## Crystals of two elements: screening by minimum direct gap

The aim is to find which of 11 crystals of two elements has a minimum direct gap of 8.88 eV, within 0.20 eV. The minimum direct gap is calculated for one candidate at a time with HSE03 in VASP 6.6.1. These calculations used structures relaxed in advance with r2SCAN. The following table gives the known mean atomic mass of every candidate.

| candidate | structure | mean atomic mass (u) |
|---|---|---|
| HfO2 | fluorite | 70.2 |
| AlAs | P4_2/mnm | 51.0 |
| ZnSe | zinc blende | 72.2 |
| ZrO2 | P4_2/nmc | 41.1 |
| SnC | zinc blende | 65.4 |
| ScBr3 | ReO3 type | 71.2 |
| InN | wurtzite | 64.4 |
| InAs | wurtzite | 94.9 |
| SiGe7 | Cmm2 | 67.1 |
| LiBr | rock salt | 43.4 |
| ScF3 | ReO3 type | 25.5 |

Among crystals of two elements, earlier calculations indicate that those with a higher mean atomic mass generally have a smaller minimum direct gap, and the selection was made on this basis.

AlAs is calculated first and gives 2.12 eV.

This result is too low, so a crystal with a lower mean atomic mass is taken next: ScF3, with 25.5 u. It gives 8.94 eV.

Its value lies within the tolerance, and it is thus the crystal sought.